## Finding the biaxial strain in the (100) plane for a target volume per atom in ZrSiTe (P4/nmm)

The task is to find the biaxial strain in the (100) plane that gives ZrSiTe (P4/nmm) a volume per atom of 20.232 Å³. The result may differ from the target by 0.020 Å³. Each run uses PBE+D3(BJ) in GPAW. Calculations are available only at -0.5, 0, +0.5 and +1 %.

The first run is at 0 %. It gives 20.367 Å³.

At this point the value is too high. The relevant fact is that stretching a crystal usually gives it more volume. This points to -0.5 % as the next setting. The run gives 20.238 Å³. That meets the target of 20.232 Å³. No further runs are needed.